Using PBE in Quantum ESPRESSO, we calculate the density of states near the Fermi level of 14 crystals that contain selenium one at a time until one reaches 0.742 states/eV per atom, within 0.020 states/eV per atom. The calculations start from crystal structures that PBEsol has already relaxed. The mean atomic mass is known for all candidates. The table collects it.

| candidate | mean atomic mass (u) |
|---|---|
| RuPbSeO3 (Amm2) | 72.5 |
| NbCrSe4 (Cmmm) | 76.8 |
| Ni6SiSe2 (I4mm) | 59.8 |
| NiAsSe (Immm) | 70.9 |
| PtTeSe (P3m1) | 133.9 |
| SrSn2PbSe6 (P4/mmm) | 100.6 |
| MgHg3Te3Se (P4/mmm) | 136.0 |
| NaSe3N (R-3c) | 54.8 |
| NaNiSe2 (C2/c) | 59.9 |
| TaSbSe5 (I4mm) | 99.7 |
| AlAuTeSe (P4/nmm) | 107.6 |
| Fe3CoSe2S2 (Pm) | 56.1 |
| Zn3Te2Se (P-3m1) | 88.4 |
| BaSn2PbSe6 (P4/mmm) | 105.6 |

Earlier results for crystals that contain selenium show that those with a higher mean atomic mass mostly have a lower density of states near the Fermi level. We use this to guide the choice.

Our first choice, RuPbSeO3, yields 0.566 states/eV per atom. The result falls short, so we pick NaSe3N, whose mean atomic mass is lower at 54.8 u. We obtain 0.729 states/eV per atom. The result lies within the tolerance of the target, which makes this the crystal we seek.